Target for this search: a density of states near the Fermi level of 0.676 states/eV per atom for Ti5Se4 (I4/m), within 0.004 states/eV per atom, set by choosing the biaxial strain in the (001) plane. The runs are done with r2SCAN in VASP 6.6.1. Runs are possible only at the following settings: -1.5, -0.75, 0, +0.75 and +1.5 %.

The first run, at 0 %, gives 0.706 states/eV per atom. The result lies above the target. To find out which way to move, a second run is made at -0.75 %, giving 0.685 states/eV per atom. Not far enough yet. Continuing in the same direction to -1.5 % gives 0.666 states/eV per atom. Neither -1.5 % nor -0.75 % is close enough, although these neighbouring settings give results on either side of 0.676 states/eV per atom. Of the two, -0.75 % is closer, at 0.685 states/eV per atom. A linear estimate between them reaches the target at roughly -1.11 %.